We search for the strain along [001] under uniaxial stress that sets the volume per atom of BeCl2 (Ibam) to 20.76 Å³ within 0.03 Å³. Each run uses PET-OMAD-S+D3(BJ) in UPET 0.3.1. Calculations are available only at 0, +1.5, +3 and +4.5 %.

Our first run uses +1.5 % and returns 20.95 Å³. The current result is too high. It is known that stretching a crystal usually gives it more volume. This points to 0 %, which yields 20.75 Å³. This agrees with the target within the tolerance, and the search ends. The exact value 20.76 Å³ corresponds to roughly +0.08 %, by interpolation between the runs.